**The share of Pb replaced by Hf at which Si3Pb3N8 (C2) attains a prescribed formation energy**

We determine the share of Pb replaced by Hf for which the formation energy of Si3Pb3N8 (C2) comes to −0.877 eV/atom, within 0.070 eV/atom, by a sequence of calculations with PET-MAD-S 1.6 in UPET 0.3.1. At settings other than 0, 33.3, 66.7 and 100 %, no runs could be done.

The calculation at 0 % serves as a starting point and gives 0.019 eV/atom.
Since the search began at an end of the range and the result there is too high, only one side of the range is left to examine. The calculation at 66.7 % gives −0.910 eV/atom.
Since this value satisfies the tolerance, the search terminates after two runs.
By interpolation between the runs, the setting that gives exactly −0.877 eV/atom is about 64.3 %.